Locating the strain along [11-20] under uniaxial stress at which Si (P6_3/mmc) reached the desired minimum direct gap

The search concerned Si (P6_3/mmc): at which strain along [11-20] under uniaxial stress would its minimum direct gap be 1.59 eV, within 0.01 eV? It was carried out with MS2 in GPAW. Only the settings 0, +0.5, +1 and +1.5 % were open to calculation.

The value obtained in the first run, at +1 %, was 1.55 eV. As the result lay below the target and the direction was not yet known, a second run was made at 0 %. This gave 1.68 eV.

A linear estimate from the last two runs placed the target near +0.69 %. The run was made at the nearest available setting, +0.5 %, and gave 1.62 eV. Although the target of 1.59 eV lay between the results of the adjacent settings +0.5 % and +1 %, neither result fell within the tolerance. +0.5 % came closest, giving 1.62 eV. Interpolating linearly between the two results, the target would have been reached at about +0.71 %.